We want the pressure at which In3TeSeS (Cm) has a mean nearest-neighbour distance of 2.6222 Å. A deviation of up to 0.0020 Å is acceptable. The calculations use SevenNet-0+D3(BJ) in SevenNet 0.13.0. The allowed settings are 0, 1.5, 3 and 4.5 GPa, and no others.

We begin at 0 GPa. The result is 2.6395 Å. We have a value that is too high. It is known that pressure usually brings the atoms closer together. That points the search toward 3 GPa. With 3 GPa we obtain 2.6081 Å. From the last two points, a straight line predicts the target at roughly 1.7 GPa. We choose 1.5 GPa, which is closest. The result is 2.6225 Å. The tolerance is met. The search took three runs.

Here are all the runs in a single table. The rows follow the sequence of the work.

| pressure (GPa) | mean nearest-neighbour distance (Å) |
|---|---|
| 0 | 2.6395 |
| 3 | 2.6081 |
| 1.5 | 2.6225 |